Here I looked for the biaxial strain in the (10-10) plane that gives SiC (P3m1) a volume per atom of 10.22 Å³, allowing a deviation of 0.03 Å³. All runs used PET-OMat-S in UPET. One thing to be aware of is that the setting cannot be varied freely. Runs are possible at -1.5, -0.75, 0, +0.75 and +1.5 % and at no other values.

The first run, at 0 %, gives 10.48 Å³.

The current result is too high, and stretching a crystal usually gives it more volume. Putting those two together, the next setting to try was -1.5 %. It gave 10.22 Å³.

Since this is within the tolerance, the search is finished, with two runs in total.